## Hunting through films that contain tellurium for a target minimum direct gap

Which of 9 films that contain tellurium has a minimum direct gap of 1.228 eV, within 0.050 eV? I calculated the minimum direct gap with LDA in Quantum ESPRESSO 7.5, one candidate at a time.

The table below lists the mean nearest-neighbour distance for every candidate, taken from earlier calculations.

| candidate | crystal structure | film | mean nearest-neighbour distance (Å) |
|---|---|---|---|
| Cd5Te4S(11-20) | R3m | 4.5 Å | 2.63 |
| Zn3Hg2Te4Se(010) | Imm2 | 8.7 Å | 2.58 |
| Cs2TeCl6(111) | Fm-3m | 11.6 Å | 2.75 |
| Cd2TeSe(11-20) | P3m1 | 8.8 Å | 2.61 |
| Y2Ni2SiTe(11-20) | R3m | 8.6 Å | 2.46 |
| CdTe(110) | zinc blende | 6.8 Å | 2.74 |
| ZnCd2Te2S(010) | Imm2 | 6.5 Å | 2.54 |
| Hg3TeS2(11-20) | P3m1 | 6.4 Å | 2.52 |
| ZnHgTeSe(11-20) | R3m | 4.2 Å | 2.47 |

For films that contain tellurium, earlier results show a clear tendency: a larger mean nearest-neighbour distance mostly comes with a larger minimum direct gap. I let this guide the choice.

The search opens with Cd5Te4S(11-20), whose minimum direct gap turns out to be 1.906 eV. The result is above the target, so I picked Hg3TeS2(11-20), whose mean nearest-neighbour distance is smaller at 2.52 Å. It gives 0.715 eV. Drawing a straight line through the last two results, I expect the target near a mean nearest-neighbour distance of 2.57 Å. The closest candidate left is Zn3Hg2Te4Se(010), at 2.58 Å, which gives 0.783 eV. That is too low, so next comes a crystal with a larger mean nearest-neighbour distance: Cd2TeSe(11-20), with 2.61 Å. It gives 1.446 eV. The window I ended up with runs from 2.58 Å to 2.61 Å. That is where the mean nearest-neighbour distance of the crystal I wanted ought to fall, given the rule I followed and the numbers from four runs. But none of the candidates I had yet to try has a mean nearest-neighbour distance inside it. The closest was Cd2TeSe(11-20), at 1.446 eV.